The question is which biaxial strain in the (001) plane brings the volume per atom of SrCaRu2O6 (I-42m) to 11.85 Å³, with a tolerance of 0.02 Å³. It is answered with r2SCAN calculations in VASP. No runs can be made at settings other than -2.4, -1.6, -0.8 and 0 %.

At -0.8 %, the first calculation gives 11.72 Å³.

The next run uses 0 % and gives 11.84 Å³. It was chosen because the value so far is too low and stretching a crystal usually gives it more volume.

The result lies close enough to the target of 11.85 Å³, so no further run is needed.